Finding the strain along [11-20] under uniaxial stress that gives WSeS (P3m1) a target transverse strain

You vary the strain along [11-20] under uniaxial stress for WSeS (P3m1) until its transverse strain comes to -0.09 % within 0.02 %. The calculations run in tblite with GFN1-xTB. You can run the calculation only at -1.5, -0.75, +0.75 and +1.5 %.

You start at -0.75 % and obtain 0.10 %.

So far the result is too high. We know that a crystal that is stretched in one direction usually shrinks across it. This tells us which side to search, and the next run uses +0.75 %, which gives -0.10 %.

With this result the search is complete.